The question here is at which biaxial strain in the (0001) plane the volume per atom of TaNbMn2Ru4 (R-3m) reaches 14.991 Å³, within 0.030 Å³. Calculations with MACE-MPA-0 in MACE answer it. One thing to be aware of is that the setting cannot be varied freely. Runs are possible at -3, -2, -1 and 0 % and at no other values.

At -2 %, the starting point, the result is 14.618 Å³. The current result is too low, and stretching a crystal usually gives it more volume. Putting those two together, the next setting to try was -1 %. It gave 14.792 Å³.

Drawing a straight line through the last two results puts the target at roughly +0.1 %. The closest setting I could use is 0 %, and it gives 14.971 Å³. That is within the tolerance, so the search stops here.